The question was which of 9 crystals of space group I4_1/amd had a longitudinal speed of sound of 6.7 km/s, within 0.1 km/s. It was answered by r2SCAN calculations in VASP, one candidate after another.

For each candidate, the mean nearest-neighbour distance from earlier calculations is given here.

```
candidate  mean nearest-neighbour distance (Å)
ZrSiS4                                   2.206
SrSi2                                    2.612
ZrSiSe4                                  2.353
ThGeO4                                   1.860
SnO2                                     2.055
ZrSiO4                                   1.710
IrO2                                     1.988
ThSiO4                                   1.761
TiO2                                     1.938
```

Earlier results for crystals of space group I4_1/amd showed that those with a larger mean nearest-neighbour distance mostly had a lower longitudinal speed of sound. This guided the choice of candidates. The search began with ZrSiO4, whose longitudinal speed of sound came out as 8.9 km/s. Being too high, this pointed to a crystal with a larger mean nearest-neighbour distance. The choice was ZrSiS4, with 2.206 Å, and it gave 6.7 km/s. This was the crystal that had been looked for, and the search ended after two runs.